**Search for a target exciton binding energy among crystals that contain barium**

Which of 11 crystals that contain barium has an exciton binding energy of 0.408 eV, within 0.030 eV? The exciton binding energy is calculated with HSE06+BSE in VASP, one candidate at a time. Structures used here come from an earlier relaxation with r2SCAN. For each candidate, the refractive index at 589 nm with excitons is known from earlier calculations:

| candidate | refractive index at 589 nm, with excitons |
|---|---|
| BaTiO3 (Amm2) | 2.417 |
| Ba3Nb2O8 (R-3m) | 1.994 |
| BaMoO4 (I4_1/a) | 1.950 |
| Ba3TaNbO8 (R3m) | 1.984 |
| Ba2GeO4 (I4/mmm) | 2.118 |
| Ba3P2O8 (R-3m) | 1.861 |
| BaSrTaAlO6 (F-43m) | 2.171 |
| Ba2ZrO4 (I4/mmm) | 2.113 |
| BaSO4 (Cmcm) | 1.680 |
| BaMgC4 (Cmmm) | 1.981 |
| BaSrNbAlO6 (F-43m) | 2.232 |

Earlier data on crystals that contain barium show that the exciton binding energy is mostly smaller where the refractive index at 589 nm with excitons is higher. This holds for crystals that contain barium and directs the search. Ba3P2O8 comes first and gives an exciton binding energy of 0.812 eV. The target lies below this value, so Ba3Nb2O8, at a higher refractive index at 589 nm with excitons of 1.994, is calculated next: 1.219 eV. With Ba3Nb2O8, the result moves the wrong way despite the rule of thumb, so the refractive index at 589 nm with excitons does not explain everything. The search proceeds. Since the value is above the target, BaTiO3 is chosen for its higher refractive index at 589 nm with excitons of 2.417. Its result is 0.427 eV. This crystal meets the target of 0.408 eV, so the search stops here.